Calculations with r2SCAN+rVV10 in VASP are used to find at which biaxial strain in the (001) plane the density of YPbPS (P4/mmm) comes to 6.41 g/cm³, within 0.04 g/cm³. The choice of setting is limited to -4.5, -3, -1.5 and 0 %.

At -1.5 %, the first run gives 6.31 g/cm³. The current result is too low. It is known that stretching a crystal usually lowers its density. This points to -3 %, which gives 6.49 g/cm³. Between -3 % and -1.5 % there is no further setting to try. Their results enclose 6.41 g/cm³, yet neither is within the tolerance. The closer one is -3 %, at 6.49 g/cm³. A linear estimate places the target near -2.3 %.